# Density of states near the Fermi level screening across crystals that contain tungsten

Calculations with LDA in SIESTA 5.4.2, done one candidate at a time, were used to find which of 11 crystals that contain tungsten has a density of states near the Fermi level of 0.24 states/eV per atom, within 0.02 states/eV per atom.

The table lists the mean nearest-neighbour distance for each candidate, from previous calculations.

| candidate | structure | mean nearest-neighbour distance (Å) |
|---|---|---|
| CuW | R-3m | 2.655 |
| HfTi2WSi4 | Pm | 2.470 |
| WMoC2 | P-3m1 | 2.184 |
| HfWSi4 | C2/m | 2.623 |
| WC | wurtzite | 1.970 |
| In2W2GeP | Amm2 | 2.577 |
| ZrWTeS3 | P3m1 | 2.532 |
| W2Ge3C5 | I-4m2 | 1.984 |
| W3Mo2 | Fmmm | 2.706 |
| ZrTiWC | P-6m2 | 2.332 |
| Ta2W | Fmmm | 2.729 |

The choice is guided by earlier results for crystals that contain tungsten, where a larger mean nearest-neighbour distance mostly came with a higher density of states near the Fermi level.

Ta2W first: 0.87 states/eV per atom. Too high, so next a crystal with a smaller mean nearest-neighbour distance: WC (1.970 Å), which gives 0.24 states/eV per atom. This crystal meets the target within the tolerance. Total: two runs.